Objective: one of 10 crystals of space group P3m1 with a formation energy of -1.3214 eV/atom, to within 0.0600 eV/atom. Method: PBE in Quantum ESPRESSO 7.5, one candidate per run. For guidance, the already known mean atomic mass of the candidates is tabulated below.

| candidate | mean atomic mass (u) |
|---|---|
| Mg7ZnS8 | 31 |
| InCuSe2 | 84 |
| RbKGeF6 | 35 |
| CoNiCu2 | 61 |
| Pb8Te3Se4S | 149 |
| Nb2Mo2CN3 | 54 |
| Si2Ge3Pb | 80 |
| Ga2InBP4 | 49 |
| LiGaTeS | 59 |
| Ga4AsP3 | 56 |

Among crystals of space group P3m1, previous calculations indicate that those with a higher mean atomic mass mostly have a higher formation energy, which is used to select the next candidate.

The first calculation, for Nb2Mo2CN3, yields -0.6230 eV/atom.

This is above the target, so the next candidate has a lower mean atomic mass: Mg7ZnS8, with a mean atomic mass of 31 u. It gives -1.3552 eV/atom.

This crystal is therefore identified as the one sought, and no further candidates are examined.